The goal is a crystal with a Young's modulus of 181.21 GPa, within 20.00 GPa, from among 11 crystals of space group Pm-3m that contain carbon. Each candidate is computed separately using r2SCAN in VASP. Earlier calculations provide the following volume per atom for the candidates.

```
candidate,volume per atom (Å³)
HfV3C4,9.9
Ti3TaC4,10.4
Hf3VC4,11.7
Sc3SnC,18.6
ZrV3C4,10.0
HfAg3C,16.2
Nb4CN3,10.9
Ti3SnC,15.2
NbV3C4,9.6
Ti3AlC,14.5
Hf4CN3,11.7
```

The choice is guided by earlier results for crystals of space group Pm-3m that contain carbon. In these, a larger volume per atom mostly accompanies a lower Young's modulus.

The first candidate is HfV3C4. Its Young's modulus comes out as 494.72 GPa. Since the value is too high, the search moves to a larger volume per atom. HfAg3C, with 16.2 Å³, gives 26.82 GPa. A linear estimate places the target at a volume per atom of about 14.1 Å³. Among those not yet calculated, Ti3AlC comes closest with 14.5 Å³. It yields 261.93 GPa. A straight line through the last two results puts the target at a volume per atom of about 15.1 Å³. Of the remaining candidates, Ti3SnC is nearest, with 15.2 Å³. It gives 58.71 GPa. No crystal was found. The volume per atom sought lies between 14.5 Å³ and 15.2 Å³, according to the results obtained and the rule that directed the search. There is no untried candidate within these bounds. Of the crystals computed in four runs, Ti3AlC came closest, with 261.93 GPa.